Here the search runs over 8 crystals of space group P6/mmm. The aim is a mean nearest-neighbour distance of 2.71 Å, within 0.02 Å, and each candidate is calculated separately with r2SCAN in the unnamed plane-wave code.

The table below gives the mean atomic mass of each candidate, which is known beforehand.

```
candidate,mean atomic mass (u)
TiCo6Ge6,64
TiGa2,62
CeIr5,184
SrAg5,104
SrAu5,179
SrCu5,68
HoB2,62
ZrP2,51
```

For crystals of space group P6/mmm, previous results indicate that the mean atomic mass and the mean nearest-neighbour distance tend to rise together, those with a higher mean atomic mass mostly having a larger mean nearest-neighbour distance. We use this to pick candidates.

Starting with HoB2, we find a mean nearest-neighbour distance of 2.16 Å.

This is too low, so the next candidate should have a higher mean atomic mass: CeIr5, with a mean atomic mass of 184 u. It gives 2.70 Å.

With this, the crystal that matches the target of 2.71 Å has been found.